**Choice of biaxial strain in the (0001) plane for a target volume per atom in Si7SnC8 (P3m1)**

The biaxial strain in the (0001) plane at which the volume per atom of Si7SnC8 (P3m1) equals 11.354 Å³, to within 0.030 Å³, is found by calculations in Quantum ESPRESSO 7.5 with PBE. The calculations are restricted to the settings -1.6, -0.8, 0, +0.8 and +1.6 %.

At 0 %, the first run yields 11.177 Å³. The value so far is too low. Since stretching a crystal usually gives it more volume, the next run uses +1.6 %. It gives 11.497 Å³.

A straight line through the last two runs reaches the target at about +0.88 %. The nearest available setting is +0.8 %, which gives 11.335 Å³. The deviation from the target 11.354 Å³ is within the tolerance. The search ends here.